Looking through crystals of three elements for a given mean nearest-neighbour distance

Among 11 crystals of three elements, I searched for one with a mean nearest-neighbour distance of 2.92 Å, to within 0.04 Å, calculating candidates one by one with PBEsol in VASP. The candidates and their mean atomic masses, which are already known:

| candidate | mean atomic mass (u) |
|---|---|
| Y2InN3 (I4/mmm) | 55.78 |
| CdHg5Sb4 (P-42m) | 160.24 |
| CdCuSi (Fmmm) | 68.01 |
| InNi3Sn2 (P6/mmm) | 88.05 |
| Ca2GeO4 (I4/mmm) | 30.97 |
| ZrTi3N2 (Amm2) | 43.81 |
| Cu3AsS3 (R3c) | 51.68 |
| LaScSe3 (P3m1) | 84.16 |
| MnCd3O4 (Pm-3m) | 57.02 |
| Mg2CdAu (Heusler) | 89.50 |
| Ga2In3N5 (Cm) | 55.39 |

The choice is guided by earlier results for crystals of three elements, where a higher mean atomic mass has mostly come with a larger mean nearest-neighbour distance. Starting with LaScSe3, I obtain a mean nearest-neighbour distance of 2.78 Å. That is too low, so I take a crystal with a higher mean atomic mass: InNi3Sn2, with 88.05 u. It gives 2.60 Å. InNi3Sn2 did not behave as the rule of thumb predicts and moved the value away from the target. I conclude that the mean atomic mass is not everything and continue. To bring the value up I go to a higher mean atomic mass: Mg2CdAu at 89.50 u gives 2.89 Å. I stopped here, since this crystal fits the target of 2.92 Å.